Among 13 crystals of space group P-43m that contain phosphorus, a crystal is sought whose lattice parameter a lies within 0.0700 Å of 5.9746 Å. The lattice parameter a is obtained candidate by candidate from SevenNet-l3i5 calculations in SevenNet.

For all candidates the mean atomic mass is available in advance. The values are as follows.

```
candidate,mean atomic mass (u)
B4PN3,14.53
In4As3P,89.38
Ga4Sb3P,84.39
Al4P3N,26.86
AlIn3P4,61.92
In4AsP3,78.39
AlB3P4,22.91
Ga4P3N,48.23
Ga4As3P,66.83
Al3BP4,26.96
Al3InP4,39.96
B4P3N,18.77
In4P3N,70.78
```

Earlier results for crystals of space group P-43m that contain phosphorus show that those with a higher mean atomic mass mostly have a larger lattice parameter a, and this guides the choice of candidates.

The search started from In4As3P, for which the calculated lattice parameter a is 6.1338 Å. As the value is too high, the search moved to a lower mean atomic mass, taking Ga4Sb3P (84.39 u). The outcome was 6.0024 Å. As this agrees with the target of 5.9746 Å, the crystal in question is the one sought, found after two runs.